This search looks for a maximum zone-centre phonon frequency without LO shift of 314 cm⁻¹, within 7 cm⁻¹, among 11 crystals of space group Pm that contain sulfur, calculating one candidate at a time with PET-OMat-S+D3(BJ) in UPET.

Earlier calculations give the volume per atom of each candidate:

```
candidate    volume per atom (Å³)
SiSnSe2S2                    22.3
Zn4TeSe2S                    23.1
Zn3Cd3Te4S2                  28.1
WMoSe2S2                     18.7
Mo4Te3SeS4                   20.7
Zn4Te2SeS                    24.6
ZrTiS6                       18.9
ZrHfSe2S2                    23.0
Hg4Te2SeS                    31.4
Cd4TeSe2S                    29.2
Cd4Te2SeS                    30.7
```

Among crystals of space group Pm that contain sulfur, earlier results link a larger volume per atom to a lower maximum zone-centre phonon frequency without LO shift in most cases. The search uses this. First calculated is Mo4Te3SeS4: 421 cm⁻¹. This is too high, so the next candidate has a larger volume per atom: Zn4Te2SeS, at 24.6 Å³. It gives 293 cm⁻¹. Linear estimate: a volume per atom of about 24.0 Å³. Nearest remaining candidate: Zn4TeSe2S, at 23.1 Å³, giving 301 cm⁻¹. Too low, so the search moves to a smaller volume per atom and takes SiSnSe2S2 (22.3 Å³), which yields 424 cm⁻¹. The last two results, joined by a straight line, place the target at a volume per atom of about 23.0 Å³. ZrHfSe2S2, at 23.0 Å³, is nearest and gives 310 cm⁻¹. This is the crystal the search was looking for.